The task was to find a crystal with a mean nearest-neighbour distance of 2.4178 Å, within 0.0300 Å, among 15 crystals of space group P4/nmm. Calculations used PET-OMat-S in UPET, one crystal after another.

The mean atomic mass did not need calculating. It was known for all candidates, as follows.

```
candidate   mean atomic mass (u)
Cu3Mo2                      76.5
NiCu                        61.1
LiMnSb2                     76.3
YPt2Si2                    107.0
HfBrCl                      97.9
MnCrCoRh                    67.2
ZrInCuBi                   119.6
CaHfN2                      61.6
GdNiSi                      81.3
BeInP                       51.6
AlCo                        43.0
CoCu4Ag2Rh                  79.0
Mn2AlCo4Ge                  55.7
LaPt2Si2                   117.0
LiScC2                      19.0
```

Earlier results for crystals of space group P4/nmm showed a pattern. Those with a higher mean atomic mass mostly had a larger mean nearest-neighbour distance. This guided the choice. We started with GdNiSi. It gave 2.5696 Å. Too high. The next candidate needed a lower mean atomic mass. MnCrCoRh had 67.2 u and gave 2.5447 Å. The result was above the target. We chose Mn2AlCo4Ge, whose mean atomic mass was lower at 55.7 u. It gave 2.4630 Å. Fitting a straight line to the last two results gave a mean atomic mass of about 49.3 u. The next run was on BeInP, with 51.6 u. The value was 2.5015 Å. BeInP moved the result away from the target, contrary to the rule. Other things besides mean atomic mass mattered. The search went on. Being too high, the last result points to a lower mean atomic mass. AlCo, with 43.0 u, is calculated next and gives 2.4191 Å. This was the crystal we were looking for. The search stopped.